# Finding a chosen minimum direct gap among crystals that contain germanium

The target is a minimum direct gap of 5.980 eV, within 0.100 eV. There are 12 crystals that contain germanium to choose from. Candidates are calculated one by one, using PBE0@PBE in GPAW. The crystal structures were relaxed beforehand with LDA. The table below shows the known mean atomic mass of each candidate.

```
candidate            mean atomic mass (u)
Si2GeN4 (P2_1/m)                       26
HfGeO4 (Cmmm)                          53
SiGe2SnO8 (C2/m)                       35
GeC (R-3m)                             42
Li8GeO6 (P6_3cm)                       15
SiGeO4 (P-42_1m)                       27
SiGeO4 (Cmmm)                          27
Si7Ge3 (Cm)                            41
In2Cd3GeO8 (Cm)                        55
GeSe2 (Fdd2)                           77
ZrHf2Ge3O9 (P4/mmm)                    54
Ge3SnO8 (C2/m)                         39
```

Earlier results for crystals that contain germanium show a trend. Those with a higher mean atomic mass mostly have a smaller minimum direct gap. This guides the choice.

The first calculation is for Si7Ge3. It gives a minimum direct gap of 2.083 eV. The value is too low. The next crystal, Li8GeO6, has a lower mean atomic mass: 15 u. It gives 6.482 eV. This lies above the target. A higher mean atomic mass should help. Si2GeN4 is taken next, with a mean atomic mass of 26 u. The result is 6.301 eV. The value is too high. The next crystal, SiGeO4 (P-42_1m), has a higher mean atomic mass: 27 u. It gives 6.044 eV. This crystal meets the target of 5.980 eV. The search is complete.